**The Young's modulus of crystals that contain antimony: looking for a match**

One at a time, 10 crystals that contain antimony are examined with PET-OMAD-S in UPET 0.3.1 to find a crystal whose Young's modulus comes to 84.6 GPa, within 1.0 GPa. For each candidate, the formation energy is already known from previous calculations:

```
candidate       structure  formation energy (eV/atom)
Mo6SbSe8              R-3                       −0.47
In5SbAs2P2            R3m                       −0.15
Ga2In5SbAs6           R3m                       −0.17
Al2InSbN2           I-4m2                       −0.23
Al2Ga2Sb3As          Fmm2                       −0.17
Al6Sb2AsP3           P3m1                       −0.34
Al3Ga5InSb3As6       P31m                       −0.24
VSbTe4             Pmn2_1                       −0.05
AlIn3Sb2As2            Pm                       −0.15
In5Sb4As              R3m                       −0.09
```

Previous results for crystals that contain antimony reveal that the formation energy and the Young's modulus tend to move in opposite directions, those with a higher formation energy mostly having a lower Young's modulus. This helps to narrow the search.

The search starts with In5Sb4As, which gives 53.5 GPa. Too low, then. Moving to a lower formation energy leads to Al6Sb2AsP3 (−0.34 eV/atom), for which the calculation returns 83.7 GPa. The result identifies this crystal as the one sought, which concludes the search.